This section looks for the biaxial strain in the (0001) plane at which the mean nearest-neighbour distance of GaInSe2 (R3m) is 2.5457 Å, within 0.0020 Å. All runs use PET-MAD-S 1.6+D3(BJ) in UPET. The accessible settings are limited to -1, 0, +1 and +2 %, and no intermediate values can be run.

A first run at 0 % yields 2.5570 Å. Physically, stretching a crystal usually moves its atoms apart. The value so far being too high, the next run uses -1 % and produces 2.5468 Å. That result lies within the tolerance, so the search stops here after two runs.